The target is an effective hole mass of 0.262 mₑ within 0.040 mₑ. Candidates are 10 crystals that contain indium, calculated successively with PBE in SIESTA 5.4.2. All crystal structures had been relaxed with PBEsol prior to these calculations. From earlier calculations, the candidates have the following band gaps:

```
candidate     structure  band gap (eV)
Al4InN5            R-3m           2.88
Al2GaInSbAs3         P1           0.75
VInC2            P6_3mc           0.61
Sc5InO9              Cm           3.35
Lu3InN4          I4/mmm           0.60
Al2GaIn4P7          R3m           0.99
GaInS2           Pmn2_1           1.30
AlInCdO4            R3m           1.07
YSc4InN6           C2/m           0.76
InGaZnO4            R3m           1.35
```

Among crystals that contain indium, a larger band gap has mostly gone with a larger effective hole mass in earlier results, and this guides the search.

The first candidate, Sc5InO9, gives 1.201 mₑ. This is too high, so a crystal with a smaller band gap follows: Al4InN5 (2.88 eV), giving 0.847 mₑ. To lower the result, the next candidate has a smaller band gap: InGaZnO4 at 1.35 eV, yielding 1.109 mₑ. InGaZnO4 departs from the expected trend, moving away from the target. Factors beyond the band gap matter, and the search continues. Since the value lies above the target, we turn to Lu3InN4, whose band gap is smaller at 0.60 eV. It gives 0.286 mₑ. With this result, the crystal matching 0.262 mₑ is found.